Among 9 crystals that contain bismuth, I look for a minimum direct gap of 1.473 eV within 0.100 eV. Each candidate is calculated in turn with PBE in VASP.

From earlier calculations, I have the following values of volume per atom for the candidates.

```
candidate,volume per atom (Å³)
Ba2NaLiBi2 (P-62m),36.07
AlBiO3 (R-3),16.02
LuAlBi2O6 (R3),16.25
Ca2Mg4Bi3P (Cm),28.31
TaBiO4 (P-4m2),12.77
NaBiO2 (P4mm),16.73
NaTi2BiO6 (P4mm),13.33
AlBiO3 (R3m),11.54
KMgBi (P4/nmm),34.51
```

I guide the selection by a trend seen in earlier results for crystals that contain bismuth: a larger volume per atom mostly comes with a smaller minimum direct gap. I start with AlBiO3 (R-3), whose minimum direct gap comes out as 3.462 eV. The result exceeds the target. I therefore choose Ca2Mg4Bi3P, whose volume per atom is larger at 28.31 Å³, and obtain 0.461 eV. With the result below the target, I move to NaBiO2, whose volume per atom of 16.73 Å³ is smaller. The calculation gives 1.511 eV. I therefore take this crystal as the one I was looking for, since its result meets the target within the tolerance. In total I made three runs.